# Setting the lattice parameter a of WMoO6 (P4/mmm) by varying the pressure

Our question concerns WMoO6 (P4/mmm): which pressure yields a lattice parameter a of 3.741 Å within 0.003 Å? We proceed by running PBEsol calculations in VASP. Calculations are available only at 0, 3, 6 and 12 GPa, so the answer has to be one of these settings.

The first run, at 0 GPa, gives 3.800 Å. At present the result is too high. We know that pressure usually shortens the lattice parameters, and this points towards 3 GPa. That setting gives 3.784 Å. A linear estimate based on the last two results gives about 11.1 GPa. The closest setting available is 12 GPa, and there the result is 3.742 Å. We have thus reached 3.741 Å within the tolerance, and the search finishes here.